This section searches 12 films that contain cadmium for an ionisation energy of 3.280 eV ± 0.100 eV. Calculations use PBE in Quantum ESPRESSO, one candidate at a time. Values of the band gap, known from earlier calculations, are:

```
candidate        crystal structure    film  band gap (eV)
BaCdSbF(100)                P4/nmm   7.0 Å           0.47
MgCdTe2(11-20)                P3m1   9.3 Å           1.98
Cd5SeS4(11-20)                 R3m   4.2 Å           2.02
ZnCdSe2(11-20)                P3m1  10.5 Å           1.51
BaCd2TeC(11-20)               P3m1   4.4 Å           0.68
CdS(11-20)               NiAs type   3.8 Å           1.91
MgZn4CdO6(010)                  Cm   5.0 Å           1.82
CdTe(110)              zinc blende   9.4 Å           1.39
ZnCdTeSe(11-20)                R3m   6.6 Å           1.52
MgCd3O4(010)                    Cm   8.9 Å           0.96
CdSn2Te3(10-10)              P-3m1   7.8 Å           0.53
Cd2TeSe(11-20)                P3m1   4.5 Å           2.14
```

Trend used for selection, valid for films that contain cadmium: a larger band gap usually goes with a higher ionisation energy, according to earlier results. MgCd3O4(010) is calculated first. Result: 5.755 eV. The result exceeds the target. The next choice, BaCdSbF(100), has a smaller band gap of 0.47 eV and gives 3.222 eV. The result matches 3.280 eV, so this crystal is the one sought. The search ends after two runs.